The task was to find the strain along [001] under uniaxial stress that brought the band gap of Zn5Se2S3 (Cm) to 1.49 eV, within 0.01 eV. Calculations were done with PBE in VASP. Runs were possible only at 0, +1, +2 and +3 %.

A first run at 0 % gave 1.54 eV. Because the first run, at an extreme setting, already gave a value that was too high, the search could only move in one direction. +1 % came next and gave 1.49 eV. This was within the tolerance, and the search ended after two runs.